Calculations with PET-OMat-S in UPET 0.3.1 are used to search 9 crystals that contain silver for a bulk modulus of 120.27 GPa, within 3.00 GPa. One candidate is calculated at a time. Values of the volume per atom from earlier calculations are available for all candidates and are tabulated below.

```
candidate   structure  volume per atom (Å³)
Sr2AgPtAs2      P-6m2                 24.93
Ag2O        CdI2 type                 14.66
AgRhRu2          P3m1                 14.78
Cd3Cu7Ag2       P-4m2                 15.06
BaTiAg2S4        I222                 24.69
Mn2ZnAg        P4/mmm                 15.12
Al2CoAg       Heusler                 13.96
InAgSe2        P4/nmm                 23.27
Cu2Ag7Sn3        P3m1                 19.09
```

Previous results for crystals that contain silver suggest that a larger volume per atom is mostly accompanied by a lower bulk modulus. The next candidate is chosen on this basis.

1. The initial candidate is BaTiAg2S4, which gives 35.52 GPa.
2. Since the result falls short of the target, the next candidate should have a smaller volume per atom. This is Mn2ZnAg (15.12 Å³), which gives 85.57 GPa.
3. The result lies below the target, so Al2CoAg is taken next because of its smaller volume per atom of 13.96 Å³. It gives 129.13 GPa.
4. The linear estimate based on the last two results corresponds to a volume per atom of approximately 14.20 Å³. The next candidate is therefore Ag2O, with 14.66 Å³, which gives 94.44 GPa.

The search is closed without a match. Based on the results obtained and the rule used to guide the search, the desired crystal should have a volume per atom between 13.96 Å³ and 14.66 Å³, but none of the remaining candidates falls in that range. The closest result was that of Al2CoAg, at 129.13 GPa.